The target is a volume per atom of 15.27 Å³ for TiPbSO2 (Amm2), within 0.10 Å³, and the setting to find is the pressure. The runs used PBE in Quantum ESPRESSO 7.5. We can only run the calculations at 0, 4, 8 and 12 GPa.

At 0 GPa, the first run gives 16.37 Å³.

The value so far is too high. Since pressure lowers the volume per atom, the next run was 8 GPa, which gave 15.01 Å³.

The target lies between the results at 0 GPa and 8 GPa, so the next run is at 4 GPa, between them. It gives 15.59 Å³.

No setting reaches the target of 15.27 Å³ within the tolerance. The target lies between the results for 4 GPa and 8 GPa, which are neighbouring settings, but neither result is close enough. The closest is 8 GPa, at 15.01 Å³. A straight line between the two results reaches 15.27 Å³ at about 6.2 GPa.